Target: a maximum zone-centre phonon frequency without LO shift of 270.5 cm⁻¹, within 10.0 cm⁻¹. Candidates: 12 crystals of three elements. Each is calculated in turn with PBEsol, using VASP 6.6.1.

Each candidate's mean nearest-neighbour distance, as found in earlier calculations, is given in the table.

| candidate | structure | mean nearest-neighbour distance (Å) |
|---|---|---|
| NaZnN | half-Heusler | 2.28 |
| Al2CuAg | P-3m1 | 2.51 |
| Cs2PtF6 | P-3m1 | 2.21 |
| FeNiTe2 | P-3m1 | 2.58 |
| Li2MgPb | Heusler | 2.91 |
| GaCuPt | half-Heusler | 2.47 |
| Zn2HgTe3 | P3m1 | 2.66 |
| ZrNiSi4 | R-3m | 2.37 |
| Hf2AlN | P6_3/mmc | 2.40 |
| Ge2SnPb | P-4m2 | 2.68 |
| Zr4CN3 | C2/m | 2.28 |
| VMoSi4 | C2/m | 2.56 |

Earlier results for crystals of three elements show that those with a larger mean nearest-neighbour distance mostly have a lower maximum zone-centre phonon frequency without LO shift. This guides the choice.

For Zn2HgTe3, the first candidate, the maximum zone-centre phonon frequency without LO shift is 184.5 cm⁻¹. Since the value is too low, the next candidate has a smaller mean nearest-neighbour distance: Al2CuAg, with 2.51 Å. Result: 275.9 cm⁻¹. This matches the target of 270.5 cm⁻¹, so this crystal is the one sought. The search ends after two runs.